Among 12 crystals that contain niobium, the aim is to find one whose maximum atomic spin moment is 0.492 μB, within 0.100 μB. Each candidate is calculated in turn with PBE using SIESTA.

The candidates and their density of states near the Fermi level, as found in earlier calculations, are as follows.

```
candidate           DOS within 0.2 eV of the Fermi level (states/eV per atom)
TaNbMnMo3 (R3m)                                                          1.04
NbMnP2 (P-3m1)                                                           0.57
TiNbO4 (P-4m2)                                                           0.65
Ca2NbFeO6 (P4/mmm)                                                       0.27
TiNbCN (P3m1)                                                            0.74
TaNbCrC3 (P3m1)                                                          0.34
Sr2NbRuO6 (I4/m)                                                         0.36
Ba2NbRuO6 (Fm-3m)                                                        0.34
Ca2NbFeO6 (Amm2)                                                         0.26
Nb4CrN5 (C2/m)                                                           0.50
TiNbAl3Co (Amm2)                                                         0.74
HfTiNbVN4 (P2/m)                                                         0.47
```

For crystals that contain niobium, earlier results suggest that the maximum atomic spin moment is mostly smaller where the density of states near the Fermi level is higher. The choice of candidates follows this trend.

Starting with Ca2NbFeO6 (P4/mmm), the maximum atomic spin moment comes out at 3.313 μB. Since the value is too high, the search turns to a higher density of states near the Fermi level, choosing TiNbCN (0.74 states/eV per atom). It gives 0.000 μB. A linear estimate places the target at a density of states near the Fermi level of about 0.67 states/eV per atom. The nearest candidate still available is TiNbO4, with 0.65 states/eV per atom, and its result is 0.482 μB. That matches the target of 0.492 μB, and the search stops with this crystal.